Among 12 crystals that contain zinc, the one with a minimum direct gap of 4.91 eV, within 0.20 eV, was sought. The minimum direct gap was calculated for one candidate at a time at the optB88-vdW level with SIESTA 5.4.2. All calculations were performed on geometries previously relaxed with PBEsol.

The following table gives the known mean atomic mass for each candidate.

| candidate | structure | mean atomic mass (u) |
|---|---|---|
| Mg5Zn2O7 | R-3m | 26 |
| Zn3HgSeS3 | P3m1 | 71 |
| MgZn2O3 | Cc | 34 |
| MgZnAl4O8 | F-43m | 23 |
| ZnP2O6 | Cc | 25 |
| BaZnSO | Cmcm | 63 |
| HfZnO3 | R3c | 58 |
| ZnSiN2 | R3m | 30 |
| MgZnSi2O6 | Cm | 24 |
| MgZnPI | P3m1 | 62 |
| MgZnHg3Te5 | Imm2 | 133 |
| ZnAl2O4 | spinel | 26 |

Among crystals that contain zinc, a higher mean atomic mass has been found in earlier results to go mostly with a smaller minimum direct gap, and the selection was guided accordingly. Initially, MgZnPI was calculated, and its minimum direct gap was found to be 0.94 eV. The result lay below the target. Accordingly, a candidate with a lower mean atomic mass was selected, namely MgZnSi2O6 (24 u), which gave 3.77 eV. The value being below the target, the next candidate was MgZnAl4O8, which has a lower mean atomic mass (23 u). It gave 4.71 eV. This crystal matches the target of 4.91 eV within the tolerance and was accordingly taken as the result of the search.